## Screening of crystals of space group Cmc2_1 for band gap

This memo describes a search among 8 crystals of space group Cmc2_1 for one with a band gap of 1.426 eV, within 0.060 eV. Candidates are calculated one by one with PBEsol in VASP. Structural relaxation was carried out in advance with PBE, not with the method used for the values reported here. Each candidate is listed below together with its known mean atomic mass.

| candidate | mean atomic mass (u) |
|---|---|
| TaTlO4 | 74.89 |
| NiRu3 | 90.48 |
| Si2N2O | 20.04 |
| Cu2SiO3 | 33.86 |
| Si2P2O | 26.82 |
| AlIn2N3 | 49.77 |
| MgZn2O3 | 33.84 |
| WP2 | 81.93 |

For crystals of space group Cmc2_1, earlier results indicate that the band gap is mostly smaller where the mean atomic mass is higher. This trend is used to select the next candidate.

The first candidate is TaTlO4, whose band gap comes out as 0.789 eV. The result lies below the target, so AlIn2N3 is taken next because of its lower mean atomic mass of 49.77 u. It gives 0.450 eV. Contrary to the rule of thumb, the result for AlIn2N3 is further from the target than before. This shows that the mean atomic mass is not all that matters, and the search goes on. Since the result falls short of the target, the next candidate should have a lower mean atomic mass. This is MgZn2O3 (33.84 u), which gives 1.403 eV. This crystal matches the target of 1.426 eV within the tolerance. The search ends after three runs.